Goal: among 10 crystals of space group R-3m, find one whose minimum direct gap is 1.05 eV within 0.10 eV. Method: PBE calculations in GPAW 26.7.0, one candidate after another. Before these calculations, the structures had been relaxed with r2SCAN, which is a different method.

For every candidate, the mean atomic mass is already known. It is listed in the table below.

| candidate | mean atomic mass (u) |
|---|---|
| TlBiSe2 | 142.83 |
| ScCuF4 | 30.75 |
| MgGeN2 | 31.24 |
| CaCN2 | 20.03 |
| SrHgO2 | 80.05 |
| Ge2TeS | 76.23 |
| ScTlSe2 | 101.82 |
| LaAgO2 | 69.69 |
| SnCN2 | 39.68 |
| Si5GeN8 | 23.22 |

For crystals of space group R-3m, earlier results give a useful rule: when the mean atomic mass is higher, the minimum direct gap is mostly smaller. The choice below follows this rule.

Starting with SnCN2, we obtain 1.59 eV.

To lower the result, we choose a higher mean atomic mass. The candidate LaAgO2 (69.69 u) gives 3.13 eV.

Here the rule of thumb fails. The result for LaAgO2 moved away from the target, so the mean atomic mass is not the whole story. We keep searching. To lower the result, we choose a higher mean atomic mass. The candidate ScTlSe2 (101.82 u) gives 1.09 eV.

This result is within the tolerance, so this is the crystal being sought.